This section records a search for the pressure at which the lattice parameter c of AlGa2AsN4 (P-4m2) equals 9.2824 Å to within 0.0070 Å. All runs used PBEsol in the unnamed plane-wave code. I can only run the calculation at the following settings: 0, 3, 6, 9 and 12 GPa.

At 0 GPa, the first run gives 9.3508 Å. The current value is too high. From physics, pressure usually shortens the lattice parameters. The next setting is therefore 3 GPa, and there the value is 9.3133 Å. Taking the last two runs and joining them by a straight line gives about 5.5 GPa for the target. Running 6 GPa, the closest available, gives 9.2778 Å. The result meets the target of 9.2824 Å within the tolerance, so the search ends after three runs.